Finding a crystal of the desired volume per atom among crystals of space group P-3m1

The search covered 11 crystals of space group P-3m1, and the aim was a volume per atom of 22.78 Å³, within 0.30 Å³. The volume per atom was obtained for each candidate in turn with vdW-DF-cx in SIESTA.

Before the search, the mean atomic mass of every candidate was available. These values are listed in the table that follows.

```json
[
  {"candidate": "Co2NiSi6", "mean atomic mass (u)": 38.3},
  {"candidate": "InAuSn2", "mean atomic mass (u)": 137.3},
  {"candidate": "Rb3Cr2AgO8", "mean atomic mass (u)": 42.6},
  {"candidate": "WMoSe4", "mean atomic mass (u)": 99.3},
  {"candidate": "WTeSe", "mean atomic mass (u)": 130.1},
  {"candidate": "SiGe", "mean atomic mass (u)": 50.4},
  {"candidate": "La2O3", "mean atomic mass (u)": 65.2},
  {"candidate": "Co2NiSn6", "mean atomic mass (u)": 98.8},
  {"candidate": "La2SeO2", "mean atomic mass (u)": 77.8},
  {"candidate": "In8Cu5Au3", "mean atomic mass (u)": 114.2},
  {"candidate": "Co2NiGe6", "mean atomic mass (u)": 68.0}
]
```

Among crystals of space group P-3m1, a higher mean atomic mass had mostly gone with a larger volume per atom in earlier results. The choice of candidates followed this trend.

The first crystal calculated was In8Cu5Au3. Its volume per atom came out at 20.14 Å³. The result fell short of the target, and a candidate with a higher mean atomic mass was chosen, InAuSn2 at 137.3 u. This gave 26.36 Å³. A straight line through the last two results put the target at a mean atomic mass of about 124.0 u. Of the candidates left, WTeSe came nearest, at 130.1 u, and it gave 22.84 Å³. This crystal matched the target, and the search was complete after three runs.